Finding the strain along [1-100] under uniaxial stress that gives In4Se3S (P3m1) a desired minimum direct gap

Suppose we need the minimum direct gap of In4Se3S (P3m1) to be 0.878 eV, within 0.007 eV. Calculations with r2SCAN+D4 in VASP tell us which strain along [1-100] under uniaxial stress achieves this. The crystal structures had been relaxed beforehand with PBE+D3(BJ). Calculations are available only at the following settings: -1, -0.5, 0, +0.5 and +1 %.

The first run, at 0 %, gives 0.812 eV. This is too low, and from one run alone we cannot tell which way to go. A second run at +0.5 % gives 0.779 eV. A linear estimate from the last two points puts the target near -1.00 %, so we run at -1 %, the closest setting, and obtain 0.875 eV. The result at -1 %, 0.875 eV, is close enough to 0.878 eV, so we stop here after three runs.